**Finding a target density among crystals of space group P-43m**

Candidates come from a set of 11 crystals of space group P-43m, and PBE calculations in VASP 6.6.1 give the density of each in turn until one reaches 3.38 g/cm³, within 0.20 g/cm³. For all candidates, the mean atomic mass is available beforehand, as listed below.

```
candidate  mean atomic mass (u)
AlB3P4                       23
Ge5Sb                        81
HgSe4                       103
Tl4Te                       189
Mg4Cd                        42
Sr4O3                        57
Mg3ZnTe4                     81
Si7P                         28
HfSi7                        47
AlB3As4                      45
HgTe                        164
```

Earlier results for crystals of space group P-43m show that those with a higher mean atomic mass mostly have a higher density. This guides the choice of the next candidate.

The first candidate is HgSe4, with a density of 6.43 g/cm³.

To bring the result down toward the target, we choose a lower mean atomic mass: AlB3P4 with 23 u, giving 2.73 g/cm³.

Joining the last two results by a straight line gives a mean atomic mass of roughly 37 u. We take Mg4Cd (42 u), the nearest candidate left, and obtain 2.44 g/cm³.

With Mg4Cd, the result moves the wrong way despite the rule of thumb. Other factors besides the mean atomic mass matter, and the search goes on. To bring the result up toward the target, we choose a higher mean atomic mass: Ge5Sb with 81 u, giving 3.90 g/cm³.

We next calculate Sr4O3, whose mean atomic mass of 57 u lies nearest to the estimate of about 67 u from a straight line through the last two results. It gives 3.52 g/cm³.

With this result, the crystal matches the target, and the search finishes.